Using VASP and PBEsol, we look for the thickness of a film with (001) faces at which the calculated band gap of HfSe2 (P2_1/c) equals 0.830 eV, allowing a deviation of 0.020 eV. The set of possible settings is fixed: runs can be made at 6.5, 9.7, 12.9 and 16.2 Å, but not at any other value.

At 12.9 Å, where we start, the calculation gives 0.896 eV. This is too high, and from a single run we cannot tell which way to go, so we make a second run at 6.5 Å. It gives 1.138 eV. The direction was wrong, so we move to the other side, to 16.2 Å. The result is 0.817 eV. The result is within the accepted tolerance, so we can stop.